Target transverse speed of sound: a search among crystals of space group Cmmm that contain oxygen

The question is which of 16 crystals of space group Cmmm that contain oxygen has a transverse speed of sound of 5.1 km/s, within 0.1 km/s. We calculate the transverse speed of sound one candidate at a time with PET-MAD-S 1.6 in UPET 0.3.1.

Each candidate's mean atomic mass is known beforehand and is listed here.

| candidate | mean atomic mass (u) |
|---|---|
| TiSO4 | 24 |
| TiWO4 | 49 |
| VInS2O2 | 44 |
| WMoS2O2 | 63 |
| InWO4 | 60 |
| GeSnO4 | 43 |
| NbInS2O2 | 51 |
| CrW2O9 | 47 |
| HfGeO4 | 53 |
| W2TeO9 | 53 |
| BiVO4 | 54 |
| WMo2O9 | 43 |
| HfTiW2O8 | 60 |
| TiGeO4 | 31 |
| NbWO4 | 57 |
| InSbS2O2 | 55 |

Within crystals of space group Cmmm that contain oxygen, the transverse speed of sound is mostly lower when the mean atomic mass is higher, based on earlier results. We lean on that here.

The first candidate is NbWO4, and its transverse speed of sound comes out at 3.6 km/s. We fell short, so the next pick has a lower mean atomic mass. That is TiGeO4, with 31 u, giving 5.1 km/s. Done. TiGeO4 gives 5.1 km/s, close enough to 5.1 km/s, and it took two runs.